Objective: the biaxial strain in the (001) plane at which Cu3Rh (Cmmm) has a maximum zone-centre phonon frequency without LO shift of 287.5 cm⁻¹, to within 1.0 cm⁻¹. Method: PET-OMAD-S as implemented in UPET. Calculations are available only at the following settings: -1.5, -0.75, 0, +0.75 and +1.5 %.

The first setting, 0 %, yields 273.7 cm⁻¹. The value falls short of the target, and the direction of change is not yet known. A run at -0.75 % gives 280.4 cm⁻¹. A linear fit to the two most recent results places the target near -1.54 %. At -1.5 %, the nearest setting available, the result is 288.1 cm⁻¹. This lies within the tolerance, and the search ends.